This example shows how to search 8 crystals that contain germanium for a minimum direct gap of 2.88 eV, to within 0.07 eV, by calculating the minimum direct gap of one candidate at a time with PBEsol in VASP.

For every candidate we already know the mean atomic mass, as shown in the following table.

| candidate | mean atomic mass (u) |
|---|---|
| Cd2SiGeO6 (R-3) | 42 |
| Ge3SnO8 (Cmmm) | 39 |
| TiGeO4 (P6_3) | 31 |
| HfGe2N4 (P2_1/m) | 54 |
| SiGe6O8 (P6_3mc) | 39 |
| GeO2 (P6_3/mmc) | 35 |
| Ge2TeS (R3m) | 76 |
| Ba3GeTe4 (Pm-3m) | 124 |

A helpful pattern from earlier results on crystals that contain germanium is that a higher mean atomic mass usually comes with a smaller minimum direct gap. We follow it when choosing.

The first candidate is TiGeO4. Its minimum direct gap comes out as 4.33 eV. We are above the target, so we go to Ge2TeS, whose mean atomic mass is higher at 76 u. This gives 0.37 eV. A straight line through the last two results puts the target at a mean atomic mass of about 47 u. Of the crystals left, Cd2SiGeO6 comes nearest, with 42 u, and it gives 1.83 eV. Too low. Following the rule of thumb, we move to a lower mean atomic mass and try GeO2 (35 u), which gives 2.86 eV. That is close enough to the target of 2.88 eV, so the search ends with this crystal.